The formation energy should be 0.39 eV/atom, within 0.04 eV/atom. Candidates: 10 crystals of space group Cmmm, calculated in turn with RPBE in VASP. The table lists the mean nearest-neighbour distance of each candidate, taken from earlier calculations.

```
candidate  mean nearest-neighbour distance (Å)
BaSrHf2O6                               2.2497
TaAg                                    2.7816
TaBiN2Cl2                               2.2650
NbBiN2Cl2                               2.2773
AgW                                     2.7216
ZrHf                                    3.1262
AgRe                                    2.7221
BiSbN2Cl2                               2.4046
AgMo                                    2.6769
TiVSi2                                  2.5374
```

In earlier results for crystals of space group Cmmm, mean nearest-neighbour distance and formation energy mostly rise together: a larger mean nearest-neighbour distance goes with a higher formation energy. The next candidate is chosen on that basis.

1. Starting with TaBiN2Cl2: -0.28 eV/atom.
2. Too low. BiSbN2Cl2, whose mean nearest-neighbour distance is 2.4046 Å, is larger in mean nearest-neighbour distance and gives 0.39 eV/atom.

This crystal meets the target within the tolerance. The search stops here.